**Adjusting pressure to reach a chosen lattice parameter a in SnGeSiC (P3m1)**

Here the pressure is varied until the calculated lattice parameter a of SnGeSiC (P3m1) lies within 0.002 Å of 3.314 Å. All runs use rev-vdW-DF2 in VASP. Calculations are limited to a fixed set of settings, namely 0, 1, 2 and 3 GPa.

Starting at 0 GPa, the workflow obtains 3.352 Å. The value obtained so far is too high. Because pressure usually shortens the lattice parameters, the search moves to 2 GPa, which gives 3.325 Å.

A linear estimate based on the last two runs gives about 2.8 GPa, and the run at the nearest available setting, 3 GPa, results in 3.313 Å. The result is within the tolerance, so the workflow accepts it and stops the search.